## Selecting one of the crystals with the wurtzite structure by its band gap

Goal: among 15 crystals with the wurtzite structure, find one with a band gap of 1.760 eV within 0.200 eV. The band gap is computed with r2SCAN+D4 in VASP 6.6.1 for one candidate after another. The table below lists the mean nearest-neighbour distance of each candidate from earlier calculations.

| candidate | mean nearest-neighbour distance (Å) |
|---|---|
| GaP | 2.349 |
| InP | 2.546 |
| CdS | 2.537 |
| InAs | 2.634 |
| GaSb | 2.641 |
| AlP | 2.360 |
| LiCl | 2.356 |
| AlN | 1.882 |
| AlSb | 2.666 |
| GaAs | 2.442 |
| CdSe | 2.647 |
| AlAs | 2.448 |
| MgTe | 2.786 |
| GaN | 1.943 |
| SiC | 1.878 |

Earlier results for crystals with the wurtzite structure show that those with a larger mean nearest-neighbour distance mostly have a smaller band gap. This relation guides the choice among the candidates.

The first candidate is AlAs, with a band gap of 2.122 eV.

That is too high, so the next candidate should have a larger mean nearest-neighbour distance. I chose CdS, whose mean nearest-neighbour distance is 2.537 Å. It gives 1.647 eV.

The result meets the target value 1.760 eV, so this is the crystal I was looking for.